Here the search runs over 9 crystals of space group Pm-3m, seeking a maximum zone-centre phonon frequency without LO shift of 414 cm⁻¹ within 10 cm⁻¹. We compute one candidate at a time, with LDA in SIESTA. The mean nearest-neighbour distance of each candidate is known from earlier calculations and is listed below.

| candidate | mean nearest-neighbour distance (Å) |
|---|---|
| Ca3TeC | 2.65 |
| CaCd3O4 | 2.33 |
| ScGe4Sn3 | 2.83 |
| Hf3AlC | 2.37 |
| Pb3SbN | 2.72 |
| Ca3SnSe | 2.88 |
| Mg3SbH3 | 2.59 |
| Ca3SnS | 2.80 |
| Ca3SnO | 2.55 |

Earlier results for crystals of space group Pm-3m show that those with a larger mean nearest-neighbour distance mostly have a lower maximum zone-centre phonon frequency without LO shift. This guides the choice of the next candidate.

The search begins with Ca3SnSe, which gives 342 cm⁻¹. Too low. The next candidate, Ca3SnS, has a smaller mean nearest-neighbour distance (2.80 Å) and gives 398 cm⁻¹. The value is below the target, so we turn to a crystal with a smaller mean nearest-neighbour distance. For Pb3SbN, at 2.72 Å, the result is 83 cm⁻¹. Here the rule of thumb fails, since Pb3SbN moves the result away from the target. We bear in mind that the mean nearest-neighbour distance is not all that counts and continue. To bring the value up, we pick CaCd3O4, whose mean nearest-neighbour distance of 2.33 Å is smaller. This yields 419 cm⁻¹. That matches 414 cm⁻¹ within the tolerance, so this crystal is the one sought, found after four runs.